Setting the biaxial strain in the (0001) plane for a target strain normal to the plane in GeSnSe2 (R-3m)

Calculations with PBE in VASP 6.6.1 are used to find the biaxial strain in the (0001) plane at which the strain normal to the plane of GeSnSe2 (R-3m) comes to 2.2 %, within 0.2 %. The available runs cover -2.4, -1.2, +1.2 and +2.4 % and nothing in between.

The search opens at -1.2 %, where the result is 1.1 %.

The value so far is too low. Since a crystal that is stretched in a plane usually gets thinner across it, the next setting to try is -2.4 %, which gives 2.2 %. With the target reached within the tolerance, no further runs are needed. In total the search took two runs.